The question here is at which biaxial strain in the (010) plane the strain normal to the plane of ZrCu (Cm) reaches 1.55 %, within 0.30 %, and we answer it with PET-OMAD-S calculations in UPET 0.3.1. We're limited here, because the only settings available for a run are -3, -1.5, +1.5 and +3 %.

The first run is at +1.5 %, and it comes out at -1.72 %.

What we have so far is too low. Physics helps here: a crystal that is stretched in a plane usually gets thinner across it. Following that, the next setting is -1.5 %, and it gives 1.74 %.

So we have hit the target of 1.55 % within the tolerance, and it took two runs in total.

Between the runs, an interpolation puts the exact value of 1.55 % at about -1.34 %.